At which strain along [0001] under uniaxial stress does the mean nearest-neighbour distance of Ga4InSbP4 (R3m) come to 2.387 Å, within 0.001 Å? The search answers this with LDA calculations in SIESTA. Calculations are available only at -1, -0.5, 0, +0.5 and +1 %.

The first run is at 0 %. It gives 2.390 Å.

A result that is too high calls for a change of setting. The change is chosen because stretching a crystal usually moves its atoms apart. -0.5 % is taken next. It yields 2.387 Å. The tolerance is met. The search took two runs in total.